### Search over strain along [110] under uniaxial stress for a target density in Ag (fcc)

At which strain along [110] under uniaxial stress does the density of Ag (fcc) come to 10.590 g/cm³, within 0.010 g/cm³? We answer this with EAM runs in LAMMPS 22 Jul 2025. The only settings we can calculate are -3, -1.5, 0, +1.5 and +3 %.

Starting point 0 %. Result: 10.472 g/cm³. So far the value is too low, and stretching a crystal usually lowers its density. This points to -3 % as the next setting. It gives 10.586 g/cm³. This meets the target of 10.590 g/cm³, so no further runs are needed.